Goal: find, among 14 crystals of space group Cm, a crystal whose mean nearest-neighbour distance is 2.7791 Å give or take 0.0300 Å. Method: PBE+D3(BJ), code: VASP, one crystal per run. We have the mean atomic mass for all candidates in hand. Here it is.

| candidate | mean atomic mass (u) |
|---|---|
| ZrHf3Te4Se3S | 117 |
| MgSn5O6 | 59 |
| Cd2SbPS6 | 57 |
| AsPN2Cl4 | 34 |
| TiMoS4 | 45 |
| Sn5Se3S7 | 70 |
| W2Sn2SeS7 | 76 |
| GaInSb2Te2Se4 | 100 |
| Sb4TeSe4O | 95 |
| W3MoS8 | 75 |
| SrZrC2I2 | 76 |
| TaMoAs2Cl2 | 83 |
| Sb6Te6Se2S | 112 |
| Bi2Sb2As3Br3 | 113 |

To pick candidates we lean on earlier results for crystals of space group Cm: those with a higher mean atomic mass mostly have a larger mean nearest-neighbour distance.

Our first calculation is for Cd2SbPS6: 2.2992 Å. Too low. The next candidate is GaInSb2Te2Se4, with a higher mean atomic mass of 100 u, and it gives 2.7967 Å. That is within the tolerance, so this is the crystal we were looking for.